**Strain along [001] under uniaxial stress as a control on the mean nearest-neighbour distance of C (diamond)**

We ask at which strain along [001] under uniaxial stress the mean nearest-neighbour distance of C (diamond) reaches 1.551 Å, within 0.001 Å, and answer with PBE calculations in GPAW 26.7.0. We treat the settings as a discrete list: -1, 0, +1 and +2 %. A run at any value outside this list is not possible.

A first calculation at 0 % gives 1.547 Å. The value so far is too low. Since stretching a crystal usually moves its atoms apart, we move to +2 %, which gives 1.555 Å. If we draw a straight line through the last two results, it hits the target near +1.0 %. At +1 %, the nearest setting, we obtain 1.551 Å. This is within the tolerance, so the search stops here.